The task is to find the thickness of a film with (11-20) faces at which HfSiC2 (P3m1) has an electron affinity of 2.05 eV, allowing a deviation of 0.04 eV. To do so, we perform calculations with HSE06@PBE in GPAW. It should be mentioned that the crystal structures were taken from an earlier relaxation with LDA. The available settings are limited to 5, 6.7, 8.3 and 10 Å, and the answer must be sought among these.

A first calculation is made at 6.7 Å. The result is 2.17 eV. This is too high. Since a single run does not tell us in which direction to go, we make a second run at 8.3 Å, which gives 2.16 eV. We moved the right way, but not far enough. The next run is therefore at 10 Å, further on, and gives 2.05 eV. The result meets the target of 2.05 eV within the tolerance, and no further runs are needed.

The table below lists all the runs described above, in the order in which they were carried out.

```
thickness (Å)  electron affinity (eV)
6.7                              2.17
8.3                              2.16
10                               2.05
```